At what biaxial strain in the (010) plane does the in-plane stress of FeCoNiPt (Pmmm) come to 1.8 GPa, within 0.2 GPa? This is answered by calculations with EAM, carried out in LAMMPS. Calculations exist at -2.4, -1.2, +1.2 and +2.4 %. Settings in between were not run.

A first run is made at +1.2 %. It gives 1.2 GPa. So far the value is too low. It is known that more stretching needs more tensile stress. This points to +2.4 % as the next setting, and the run there gives 1.8 GPa. That lies close enough to the target of 1.8 GPa, so no further runs are needed.